### Maximum zone-centre phonon frequency without LO shift across crystals that contain arsenic: finding a match to the target

The search covers 13 crystals that contain arsenic, looking for a maximum zone-centre phonon frequency without LO shift of 620.8 cm⁻¹ within 20.0 cm⁻¹, and each candidate is calculated individually with PET-OMat-S in UPET.

Here are the values of bulk modulus for the candidates, all from earlier calculations:

```
candidate     structure  bulk modulus (GPa)
Ga3InAs2N2         P3m1                73.4
NiOs3Sb3As5          Pm               130.1
In5As2P3           Imm2                53.4
Al8SbAs7             Pm                65.5
AlGa2In2As5          Cm                55.4
Ga6AsN5            P31m               135.7
Ga2InAsN2          P3m1                94.3
Y2AlCo2As          P4mm                67.7
GaIn2Sb2As        I-4m2                41.9
CuAsTe2           P-4m2                36.5
AlIn5Sb3As3        P3m1                42.3
Cr3FeAs4           P2/m                98.0
Al2Ga3In3As8       P3m1                55.4
```

The choice of candidates is guided by earlier results for crystals that contain arsenic, in which a higher bulk modulus has mostly gone together with a higher maximum zone-centre phonon frequency without LO shift.

The first candidate is Cr3FeAs4, and its maximum zone-centre phonon frequency without LO shift comes out at 283.7 cm⁻¹. The value falls short, so the next choice is Ga6AsN5, whose bulk modulus of 135.7 GPa is higher. Its result is 613.6 cm⁻¹. That matches the target of 620.8 cm⁻¹, and the search ends after two runs.